Target: a minimum direct gap of 6.443 eV, within 0.200 eV, among 14 crystals of three elements. Candidates are calculated one at a time with HSEsol in the unnamed plane-wave code. All crystal structures come from a prior relaxation with PBEsol.

Known mean atomic mass for all candidates:

```
candidate         structure  mean atomic mass (u)
Mg5ZnSe6             P4/mmm                 55.06
GaInO3                   Cm                 46.51
Ga3As2P                Imm2                 65.00
ScBO3                  R-3c                 20.75
HfSiO4                 C2/m                 45.10
Zn2Sn5O7               C2/m                 59.74
CaZrO3     cubic perovskite                 35.86
ScInN2                 C2/m                 46.95
TaCu3S4               P-43m                 62.48
Al2In3As5              Imm2                 77.30
ZrHfO4                 C2/m                 55.62
ZrTiO4                I-4m2                 33.85
HfTiO4                P-4m2                 48.39
Si2SnO6                C222                 30.10
```

Guide for the choice: in earlier results on crystals of three elements, those with a higher mean atomic mass mostly had a smaller minimum direct gap.

Starting with HfTiO4, the calculation gives 3.954 eV. That is too low. Next comes a crystal with a lower mean atomic mass: Si2SnO6, at 30.10 u. It gives 5.078 eV. The value is too low. ScBO3, with a lower mean atomic mass of 20.75 u, comes next and gives 6.319 eV. This crystal is the one sought. Search complete.